At which biaxial strain in the (11-20) plane does the volume per atom of VBC (P-6m2) reach 7.49 Å³, within 0.02 Å³? Runs with LDA in Quantum ESPRESSO answer this. The available settings are -1.2, 0, +1.2 and +2.4 %. No other setting can be run.

First, 0 %: the run gives 7.29 Å³.

It is known that stretching a crystal usually gives it more volume. Because the current value is too low, the next run used +2.4 % and obtained 7.50 Å³.

That result is within the tolerance, and the search stops after two runs.